Selecting from crystals of space group Pmm2 that contain germanium by density

The question is which of 11 crystals of space group Pmm2 that contain germanium has a density of 2.80 g/cm³ within 0.30 g/cm³. To answer it, we calculate the density with r2SCAN in VASP 6.6.1, taking the candidates one by one. The table below lists the mean atomic mass of every candidate, which is known in advance.

<table>
<tr><th>candidate</th><th>mean atomic mass (u)</th></tr>
<tr><td>Si5Ge3</td><td>45</td></tr>
<tr><td>NiIrSiGe</td><td>88</td></tr>
<tr><td>Ba2CdGeO5</td><td>60</td></tr>
<tr><td>Ni8SiGe3</td><td>60</td></tr>
<tr><td>GeSn2C</td><td>81</td></tr>
<tr><td>Pt8SiGe3</td><td>151</td></tr>
<tr><td>Pd8SiGe3</td><td>91</td></tr>
<tr><td>CoNiSiGe</td><td>55</td></tr>
<tr><td>Si11Ge</td><td>32</td></tr>
<tr><td>Ni4Si3Ge</td><td>49</td></tr>
<tr><td>Ta2WSi4Ge</td><td>91</td></tr>
</table>

Our choice is guided by earlier results for crystals of space group Pmm2 that contain germanium, in which a higher mean atomic mass mostly went along with a higher density.

We start with Ta2WSi4Ge, whose density comes out as 9.78 g/cm³. Since the result is too high, Si11Ge comes next. Its mean atomic mass of 32 u is lower. The calculation gives 2.60 g/cm³. The result lies close enough to the target of 2.80 g/cm³, and this crystal is therefore the one sought.